For 16 crystals of four elements, the density is computed candidate by candidate with PET-MAD-S 1.6+D3(BJ) in UPET until one reaches 3.941 g/cm³ within 0.100 g/cm³. Known values of mean atomic mass for all candidates are as follows.

| candidate | structure | mean atomic mass (u) |
|---|---|---|
| CaAlBiO | P6_3mc | 73 |
| Sc2Al2GaN5 | R-3m | 28 |
| AlTlAsP | P3m1 | 84 |
| Sc2In2P3F3 | C2 | 47 |
| LiYPCl | R3m | 41 |
| BiSb3Te5Se | R3m | 129 |
| ZrHfSe2S2 | P3m1 | 82 |
| Sr2TiSnO6 | Fm-3m | 44 |
| Cd3TeSeS | P3m1 | 96 |
| AlGaInAs3 | P3m1 | 73 |
| HC4BrN | P-1 | 20 |
| ZrHfSe2O2 | Pmm2 | 77 |
| Sr4MgZnN4 | Cmmm | 50 |
| AlGa3TlN5 | R3m | 51 |
| PtSnSe2S2 | P2/m | 89 |
| MgCdHg2Te4 | Pmm2 | 131 |

Earlier results for crystals of four elements show that a higher mean atomic mass mostly accompanies a higher density. This trend guides the choice of candidates. Starting with AlGaInAs3, the density is 4.969 g/cm³. This is above the target, so the next candidate has a lower mean atomic mass: Sc2In2P3F3, with a mean atomic mass of 47 u. It gives 3.885 g/cm³. This crystal meets the criterion. The search ends after two runs.